# ZnCdTe2 (P-4m2): biaxial strain in the (001) plane required for a target mean nearest-neighbour distance

Aim: find the biaxial strain in the (001) plane at which ZnCdTe2 (P-4m2) has a mean nearest-neighbour distance of 2.653 Å, within 0.001 Å. Calculations with PBEsol+D3(BJ)+U in VASP. Runs can be set up at 0, +1.2, +2.4 and +3.6 %. Intermediate settings are not possible.

The first calculation, at 0 %, yields 2.644 Å.

Current value: too low. Since stretching a crystal usually moves its atoms apart, the next setting is +2.4 %. Result: 2.661 Å.

From a linear estimate through the last two points, the target lies at about +1.3 %. The nearest setting available is +1.2 %, which gives 2.653 Å.

That meets the target 2.653 Å within tolerance. Search stopped after three runs.